Question: at which biaxial strain in the (001) plane does the density of states near the Fermi level of Pd2TeSe3 (Pc) reach 0.575 states/eV per atom, within 0.003 states/eV per atom? Calculations with rev-vdW-DF2 in Quantum ESPRESSO are used to answer it. Runs are possible only at the following settings: -4.5, -3, -1.5 and 0 %.

Starting point: 0 %, with a result of 0.581 states/eV per atom.
The first run used the outermost setting and gave a value that is too high. Only settings on one side remain, so the next run uses −3 %. It gives 0.507 states/eV per atom.
The results at −3 % and 0 % bracket the target. The next run, at −1.5 %, gives 0.566 states/eV per atom.
No available setting meets the target. The neighbouring settings −1.5 % and 0 % give results on either side of 0.575 states/eV per atom, both outside the tolerance. Closest is 0 %, with 0.581 states/eV per atom. Linear interpolation between the two places the target at about −0.6 %.